Here the question is which of 13 sheets that contain bismuth reaches an ionisation energy of 6.353 eV, give or take 0.040 eV. The ionisation energy is computed for one candidate at a time, with PBE+D3(BJ) in VASP.

The band gap of each candidate is known from earlier calculations and is listed in the table below.

| candidate | form | band gap (eV) |
|---|---|---|
| BiI3 | 3 layers | 2.42 |
| Bi2TeSe2 | turned 180°, Se over Se | 0.92 |
| Bi2Sb4Te7Se2 | single layer | 0.62 |
| Bi4Sb2Te9 | single layer | 0.85 |
| Bi2Sb4Te6Se3 | 2 layers | 0.44 |
| Bi4Te3Se3 | 2 layers | 0.54 |
| Bi4Te5Se | 2 layers | 0.51 |
| MnBi2Te4 | 2 layers | 0.46 |
| Bi4Te4SeS | 2 layers | 0.53 |
| Bi2PICl2 | 2 layers | 1.08 |
| BiSb3Te4Se2 | 2 layers | 0.40 |
| MnBiSbTe4 | single layer | 0.42 |
| Bi2S2O | single layer | 0.96 |

The choice is guided by earlier results for sheets that contain bismuth, in which a larger band gap mostly goes with a higher ionisation energy.

Starting with Bi4Te3Se3, we obtain 5.237 eV. The value is too low. BiI3, whose band gap is larger at 2.42 eV, comes next and gives 6.358 eV. This matches the target of 6.353 eV within the tolerance, so this crystal is the one we were looking for, found after two runs.